Which of 10 crystals of space group P4mm has a net spin moment per atom of 0.9 μB, within 0.1 μB? The net spin moment per atom is calculated for one candidate at a time with SCAN in VASP. The crystal structures were relaxed beforehand with a different method, PBEsol. Earlier calculations give the density of states near the Fermi level of each candidate, as listed below.

| candidate | DOS within 0.2 eV of the Fermi level (states/eV per atom) |
|---|---|
| Mn3Co3Sn2 | 0.787 |
| MnFeCo3Pt3 | 0.744 |
| BaYCuRuO5 | 0.436 |
| MnFeCo3Ni3 | 0.650 |
| Co3Pd3Sb2 | 0.588 |
| CoAg | 0.624 |
| CoCu2Pt | 0.520 |
| BaYCrCuO5 | 0.229 |
| Co2Ni3Cu3 | 0.691 |
| MnFeCo3Pd3 | 0.598 |

Among crystals of space group P4mm, a higher density of states near the Fermi level mostly goes with a larger net spin moment per atom, as earlier results show. We use this to choose among the candidates.

1. Candidate 1 is MnFeCo3Ni3, with a calculated net spin moment per atom of 1.7 μB.
2. Too high. Following the rule of thumb, we pick BaYCuRuO5, with a lower density of states near the Fermi level of 0.436 states/eV per atom. The result is 0.0 μB.
3. Linear estimate from the last two results: density of states near the Fermi level about 0.549 states/eV per atom. The nearest remaining candidate, CoCu2Pt at 0.520 states/eV per atom, gives 0.5 μB.
4. Linear estimate: a density of states near the Fermi level of about 0.587 states/eV per atom. Nearest candidate left: Co3Pd3Sb2, with 0.588 states/eV per atom. Result: 0.6 μB.
5. The result is below the target. The next choice is a crystal with a higher density of states near the Fermi level: CoAg, at 0.624 states/eV per atom. It gives 0.9 μB.

No further crystals need to be checked, because this result is within the tolerance. This crystal is the one that was looked for.